The question addressed here is which of 14 crystals that contain cobalt has a formation energy of −0.1784 eV/atom, within 0.0200 eV/atom. The formation energy is calculated with PET-OMat-S in UPET 0.3.1, one candidate at a time. Earlier calculations provide the mean nearest-neighbour distance for each candidate, as given in the following table.

```
candidate     structure  mean nearest-neighbour distance (Å)
FeCoPtMo         P4/nmm                               2.6292
Fe2CoAg            Pmmm                               2.4807
Mn7Co             Im-3m                               2.4590
Mg2CoNi4RhC2     I4/mmm                               2.0684
CoNi2Pt            C2/m                               2.5191
Fe2CoGe           F-43m                               2.4749
CoRu2Si6           Immm                               2.3300
Co2Sb2PS             Pm                               2.3436
Co3NiSi3Ge           R3                               2.3277
CoPdRuSi6          I4mm                               2.3761
FeCo3Si2           C2/m                               2.3486
Co2Pd         CdI2 type                               2.4927
MnAlCoSn          F-43m                               2.7019
CoNiPd2            P3m1                               2.5287
```

The choice is guided by earlier results for crystals that contain cobalt, in which those with a larger mean nearest-neighbour distance mostly also have a higher formation energy.

1. Starting with Fe2CoAg, the calculation gives a formation energy of 0.2270 eV/atom.
2. Since the value is too high, a candidate with a smaller mean nearest-neighbour distance follows, namely Mg2CoNi4RhC2 with 2.0684 Å. The calculation gives −0.1799 eV/atom.

Having reached the target after two runs, the search ends with this crystal.